### Using biaxial strain in the (010) plane to steer AlIn2Cu3O6 (C2/m) toward a chosen mean nearest-neighbour distance

At which biaxial strain in the (010) plane does the mean nearest-neighbour distance of AlIn2Cu3O6 (C2/m) reach 1.97 Å, within 0.01 Å? We answer this with PBEsol calculations in GPAW. Only the settings 0, +1.5, +3 and +4.5 % are available, so the search is limited to these values.

We start at +1.5 % and get 1.92 Å. The value so far is too low. Since stretching a crystal usually moves its atoms apart, we move to +4.5 %, which gives 1.97 Å. This is within the tolerance, so the search ends here.